## Search for the pressure that gives GeTe (R3m) the wanted density

Calculations with SCAN (VASP 6.6.1) were used to establish which pressure brings the density of GeTe (R3m) to 6.783 g/cm³, with a tolerance of 0.040 g/cm³. At 0, 1.5, 3, 4.5 and 6 GPa, and at no other setting, runs could be performed.

A value of 6.440 g/cm³ is obtained in the first run, at 1.5 GPa.
Because pressure raises the density, a result that is too low points to 3 GPa as the next setting. That run gives 6.620 g/cm³.
From a straight line through the two most recent results, the target should be met at roughly 4.4 GPa. At 4.5 GPa, the nearest available setting, the result is 6.782 g/cm³.
Since this is within the tolerance, no further runs are needed, and the search is complete after three runs.